We looked for the strain along [1-100] under uniaxial stress that brings the transverse strain of ZrAl4C4 (P-3m1) to -0.44 % (tolerance 0.04 %), calculating with r2SCAN in the unnamed code. Calculations can only be run at the following settings: -2, -1, +1 and +2 %.

A first calculation at -2 % yields 0.45 %.

At this stage the value is too high. Given that a crystal that is stretched in one direction usually shrinks across it, the next setting is -1 %, at 0.22 %.

A straight line through the last two runs reaches the target at about +1.9 %. The nearest available setting is +2 %, which gives -0.42 %.

That falls within the tolerance, which ends the search after three runs.